**Searching crystals that contain silver for a chosen shear modulus**

We search among 9 crystals that contain silver for one with a shear modulus of 33.6 GPa. A difference of 1.0 GPa is allowed. Each candidate is calculated in turn with PET-OMat-S in UPET.

We already have the formation energy for all candidates from earlier calculations. They are listed below.

| candidate | formation energy (eV/atom) |
|---|---|
| MgAg2SiSe4 (I-42m) | -0.506 |
| CoCuAgMo (F-43m) | 0.415 |
| AgMo3 (Cu3Au type) | 0.406 |
| ErYCdAg (F-43m) | -0.336 |
| Ca2Ga3Ag3 (Pm) | -0.299 |
| BaAg2Se2 (I4/mmm) | -0.862 |
| Li4CuAgBi2 (R3m) | -0.306 |
| FeAg3 (Pmm2) | 0.288 |
| Co2NiCu8Ag4Rh (P4mm) | 0.210 |

The formation energy helps us here. In earlier results for crystals that contain silver, crystals with a higher formation energy mostly also had a higher shear modulus. Our first choice is ErYCdAg. The calculated shear modulus is 26.1 GPa. Too low. We need a higher formation energy, so we take Ca2Ga3Ag3 (-0.299 eV/atom). It gives 20.6 GPa. Against the rule of thumb, Ca2Ga3Ag3 takes us away from the target. The formation energy is not the only factor. The search continues. Since the value is too low, we pick FeAg3, whose formation energy is higher at 0.288 eV/atom. The calculation gives 33.2 GPa. It is within the tolerance, so the search ends with this crystal.